Selecting from crystals that contain chlorine by target band gap

This brief searches 13 crystals that contain chlorine for a band gap of 2.08 eV within 0.20 eV. Candidates are calculated one by one with PBE+SOC in SIESTA 5.4.2.

The formation energy of each candidate, from earlier calculations, is listed below.

```
candidate	structure	formation energy (eV/atom)
K4I3Cl	Pm-3m	-1.821
Cs2CdHgCl6	Fm-3m	-1.570
LiCl	rock salt	-1.927
K3BrCl2	P-6m2	-2.068
Ag3BrCl2	P-6m2	-0.486
Rb3BrCl2	P-6m2	-2.093
CsCl	rock salt	-2.247
Tl3BrCl2	P-6m2	-1.047
In3BrCl2	P-6m2	-0.908
K4ICl3	Pm-3m	-2.022
NaClF2	R-3m	-1.629
AgCl	rock salt	-0.511
CaMgAsCl	Pmm2	-1.339
```

In crystals that contain chlorine, as earlier results show, a smaller band gap mostly accompanies a higher formation energy. The search uses this as a guide.

1. First comes In3BrCl2. Its band gap is 1.39 eV.
2. The last result is too low, so a crystal with a lower formation energy comes next: Tl3BrCl2, at -1.047 eV/atom. It gives 2.08 eV.

Close enough to 2.08 eV, so this crystal is the one looked for.